### Screening of crystals that contain tin for a chosen value of the Young's modulus

Among 9 crystals that contain tin, I look for a Young's modulus of 296 GPa within 7 GPa. Each candidate is calculated in turn with MACE-MPA-0+D3(BJ) in MACE 0.3.16. From earlier calculations, I have the following values of formation energy for the candidates.

| candidate | formation energy (eV/atom) |
|---|---|
| SiGeSn2O8 (Pmmm) | -2.07 |
| GeSn3Se8 (P2/m) | -0.35 |
| TiSnPb2O6 (P4/mmm) | -2.05 |
| Cs2Sn2I3Br3 (Pmmm) | -1.38 |
| Ce2SnO6 (P-3m1) | -2.99 |
| Ga8GeSnO16 (P-1) | -2.03 |
| GeSn3Se3S5 (Pm) | -0.42 |
| Hg2GeSnAs3P (P1) | 0.06 |
| SiGe2SnO8 (P1) | -2.03 |

Earlier results for crystals that contain tin show that those with a higher formation energy mostly have a lower Young's modulus. I use this trend to guide the choice of the next candidate.

1. A first calculation for Ga8GeSnO16 yields 176 GPa.
2. Too low. A crystal with a lower formation energy comes next, namely SiGeSn2O8 at -2.07 eV/atom, which gives 298 GPa.

The value agrees with 296 GPa within the tolerance, so this crystal is the answer to the search.